The goal is a volume per atom of 15.16 Å³, within 0.70 Å³, among 11 crystals of space group P3m1. We calculate candidates one by one with PBE in GPAW 26.7.0. Below, each candidate comes with its known mean atomic mass.

| candidate | mean atomic mass (u) |
|---|---|
| ZnPbSeS | 95.90 |
| AlInAs2 | 72.91 |
| Si5Ge3C4 | 33.86 |
| TaVN2 | 64.98 |
| ScAlSb2 | 78.86 |
| AlGa2As3 | 65.20 |
| ZrGe3Sn4 | 97.99 |
| Cd3SeS2 | 80.05 |
| Mg3CdSe2S2 | 50.92 |
| ZnSnN2 | 53.03 |
| K2Sn2CS | 59.95 |

The choice of candidates follows earlier results for crystals of space group P3m1, in which those with a higher mean atomic mass mostly show a larger volume per atom.

1. First comes ScAlSb2, with a result of 33.17 Å³.
2. Since the value is too high, we try Si5Ge3C4, which has a lower mean atomic mass (33.86 u). It gives 14.96 Å³.

This crystal meets the target of 15.16 Å³, so the search ends after two runs.